Finding the biaxial strain in the (001) plane that gives Hf4CuAu (C2/m) a chosen density

Here the biaxial strain in the (001) plane serves as the setting to be tuned. The goal is a density of 13.71 g/cm³ for Hf4CuAu (C2/m), within 0.02 g/cm³, as calculated with PBE in GPAW. The search is restricted to -3, -2, -1 and 0 %, since runs are possible at these settings alone.

The first run, at -2 %, gives 13.86 g/cm³. The value obtained so far was too high. It is known that stretching a crystal usually lowers its density. The next run therefore used 0 %, on the side this points to. It gave 13.57 g/cm³. A linear estimate from the last two results points to about -1.0 %. The run at -1 %, the closest available setting, gives 13.71 g/cm³. With this result, the target of 13.71 g/cm³ is met within the tolerance. The search is complete.